### Search among crystals that contain magnesium for a crystal with a given Young's modulus

To find a Young's modulus of 58 GPa within 7 GPa among 12 crystals that contain magnesium, candidates are calculated one at a time with MACE-MPA-0 in MACE 0.3.16. Values of formation energy for all candidates, taken from earlier calculations, are as follows.

```
candidate            formation energy (eV/atom)
Mg3Zn3Al3GaO12 (Cm)                       −2.42
Mg3ZnSi2O8 (R-3m)                         −2.69
Mg2ZnCdTe4 (Pm)                           −0.69
MgWN2 (P6_3/mmc)                          −0.75
Mg3CdO4 (P3m1)                            −2.33
MgGa2P2 (R-3m)                            −0.39
Mg5Cd2O7 (R-3m)                           −2.31
MgZnAlCuTe4 (I-4)                         −0.52
MgZn3Hg2Se6 (P1)                          −0.63
MgAl2N2 (R-3m)                            −0.96
Mg4BeSe5 (I-4)                            −1.14
Mg3Zn2HgO6 (C2)                           −1.95
```

Among crystals that contain magnesium, a higher formation energy has mostly gone with a lower Young's modulus in earlier results. The choice is guided by this.

First, Mg3Zn3Al3GaO12 is calculated, giving 137 GPa.

This is too high, so a crystal with a higher formation energy follows: Mg4BeSe5 (−1.14 eV/atom), which gives 59 GPa.

The search therefore ends here, with this crystal as the one sought.